**A crystal among crystals of three elements with the target formation energy**

Here is how I searched 14 crystals of three elements for a formation energy of -1.420 eV/atom, to within 0.100 eV/atom. Each candidate was calculated separately with PBE+U in VASP. These are the candidates, each with its known mean atomic mass:

| candidate | mean atomic mass (u) |
|---|---|
| Fe7SbO12 (Cm) | 35.23 |
| Cr3Ni9O16 (P-4m2) | 33.58 |
| CrAg5O4 (Pmn2_1) | 65.53 |
| SrEu2As4 (Fdd2) | 98.75 |
| CsV3O8 (P2_1/m) | 34.48 |
| CaV2O4 (Pnma) | 29.42 |
| VTl2O3 (Pnma) | 84.62 |
| Mn6OF11 (Amm2) | 30.81 |
| Gd4Ga16Co3 (P4/mmm) | 83.54 |
| K2Ni3O4 (C2/c) | 35.36 |
| GdDy2Tl5 (Cmcm) | 188.02 |
| GdGa4Cu (Cmcm) | 83.28 |
| Gd2Zn3Ir (P6_3/mmc) | 117.14 |
| Co2PbF10 (C2) | 39.62 |

The choice was guided by earlier results on crystals of three elements: those with a higher mean atomic mass mostly also have a higher formation energy. The first crystal I calculated was Mn6OF11, which gave -2.849 eV/atom. That was too low. I tried SrEu2As4 next, with a mean atomic mass of 98.75 u, which is higher, and found -0.969 eV/atom. A linear estimate from the two latest results gives a mean atomic mass near 82.45 u. I picked GdGa4Cu, whose mean atomic mass of 83.28 u is closest, and found -0.383 eV/atom. With GdGa4Cu I ended up further from the target, which the rule of thumb didn't predict. Other factors besides mean atomic mass must matter. I kept going. To bring the value down, a crystal with a lower mean atomic mass is chosen. This is Cr3Ni9O16 (33.58 u), which gives -1.409 eV/atom. So this is the crystal I was looking for, and I stopped after four runs.